We look for the biaxial strain in the (0001) plane that brings the maximum zone-centre phonon frequency without LO shift of Mo2TeSeS2 (P3m1) to 440.1 cm⁻¹ within 1.0 cm⁻¹, calculating with PBE+D3(BJ) in VASP. The possible settings for a run are limited to -3, -1.5, 0, +1.5 and +3 %, so the answer has to be found among these values.

At 0 %, the starting point, the calculation gives 428.1 cm⁻¹. The value lies below the target, and a single point does not tell the direction, so we try -1.5 % next and obtain 434.3 cm⁻¹. A straight line through the last two runs reaches the target at about -2.9 %. The nearest available setting is -3 %, which gives 440.0 cm⁻¹. That is within the tolerance, and no further run is needed.